The question is at which strain along [001] under uniaxial stress the mean nearest-neighbour distance of GaSb (zinc blende) reaches 2.649 Å, within 0.001 Å. Calculations with PBEsol in VASP 6.6.1 answer it. Calculations are available only at -1.6, -0.8, 0, +0.8 and +1.6 %.

A first calculation at 0 % yields 2.647 Å. At this point the value is too low. The relevant fact is that stretching a crystal usually moves its atoms apart. This points to +0.8 % as the next setting. The run gives 2.650 Å. This value is close enough to 2.649 Å. The search ends after two runs.